Screening films that contain selenium for a crystal with a given electron affinity

The aim is to find which of 11 films that contain selenium has an electron affinity of 3.1 eV within 0.1 eV. Calculations with PBE+D3(BJ) in SIESTA treat the candidates one after the other. The crystal structures come from a prior relaxation with PBEsol. For each candidate, the band gap is known from earlier calculations, as the following table shows.

| candidate | crystal structure | film | band gap (eV) |
|---|---|---|---|
| MgCd4Se5(100) | I-4m2 | 4.3 Å | 2.308 |
| MgCdSe2(110) | I-42d | 10.6 Å | 2.165 |
| CdSe(10-10) | wurtzite | 11.2 Å | 1.389 |
| KNaSe(110) | half-Heusler | 7.7 Å | 1.905 |
| Mg3TeSeS(100) | Imm2 | 6.4 Å | 2.236 |
| ZnCdHg4Se6(010) | Cm | 19.2 Å | 0.514 |
| MgZnSeS(11-20) | R3m | 10.0 Å | 2.587 |
| Bi2SeO2(101) | I4/mmm | 11.1 Å | 1.381 |
| Mg3ZnSe4(11-20) | R-3m | 7.6 Å | 1.359 |
| BaSeS3(001) | P2_1/m | 13.6 Å | 1.022 |
| CdHg4Te4Se(11-20) | R3m | 9.1 Å | 1.075 |

The choice of candidates follows a trend seen in earlier results for films that contain selenium. In these, a larger band gap usually comes with a smaller electron affinity.

The first candidate is CdHg4Te4Se(11-20), whose electron affinity comes out at 3.9 eV. To bring the value down, we move to KNaSe(110), which has a larger band gap (1.905 eV). Its result is 1.7 eV. A linear estimate from the last two results places the target near a band gap of 1.377 eV. The nearest remaining candidate, Bi2SeO2(101) with 1.381 eV, yields 3.1 eV. This crystal fulfils the criterion, which concludes the search.